Among 15 crystals that contain indium, a crystal with a band gap of 1.26 eV, within 0.10 eV, is sought. Candidates are calculated one after another with RPBE, using SIESTA. All calculations used structures that had previously been relaxed with PBEsol. The mean atomic mass is already known for each candidate and is listed in the following table.

```
candidate             mean atomic mass (u)
VIn2CS (P-6m2)                       64.93
ScGaIn2O6 (R3)                       44.03
YSc2InN4 (I4/mmm)                    43.71
MnInNi2 (Heusler)                    71.79
AlIn3P2N2 (P3m1)                     57.68
Al3InO6 (Cm)                         29.18
AlIn2N3 (Cmc2_1)                     49.77
Sc4GaInN6 (Pm)                       37.37
Sc5InN6 (C2/m)                       35.30
AlGa2In2Sb5 (R3m)                   100.49
AlIn2AsP2 (P3m1)                     65.58
AlIn2Cu3O6 (C2/m)                    45.27
Zn2AlInO5 (P6_3/mmc)                 39.17
In2Ni3S2 (R-3m)                      67.12
AlIn (R-3m)                          70.90
```

In earlier results for crystals that contain indium, the mean atomic masses and band gaps mostly move in opposite directions: a higher mean atomic mass goes with a smaller band gap. The search draws on this.

For AlGa2In2Sb5, the first candidate, the result is 0.00 eV. Because the result lies below the target, the choice falls on a crystal with a lower mean atomic mass, namely MnInNi2 (71.79 u). The calculated value is 0.00 eV. The result lies below the target. Moving to a lower mean atomic mass, the next candidate is AlIn2N3 (49.77 u), which gives 1.22 eV. The result matches the target of 1.26 eV within the tolerance, so this crystal is the one sought, found after three runs.